The aim is to find the pressure at which the density of SnH20Se2C8Cl4 (P2_1/c) reaches 2.44 g/cm³ within 0.01 g/cm³. Each run uses r2SCAN+D3(BJ) in the unnamed plane-wave code. Only the settings 0, 0.5, 1 and 2 GPa are available for calculation.

The first run, at 0.5 GPa, gives 2.26 g/cm³. The last result was too low. The relevant physical fact is that pressure raises the density. Accordingly, 2 GPa was chosen next. This run gave 2.44 g/cm³. This is within the tolerance. The search is complete.